Goal of this search: a mean nearest-neighbour distance of 3.0069 Å for Sn3Te2Se (I4/mmm), with a tolerance of 0.0040 Å. The setting varied is pressure. Calculations use mBEEF in VASP. Only a limited set of settings is available. It consists of 0, 1, 2, 3 and 4 GPa.

At 1 GPa, the first run gives 3.0312 Å. We know that pressure usually brings the atoms closer together. The current value is too high. This points to 2 GPa as the next setting. The result is 3.0087 Å. That is close enough to 3.0069 Å. The search stops after two runs.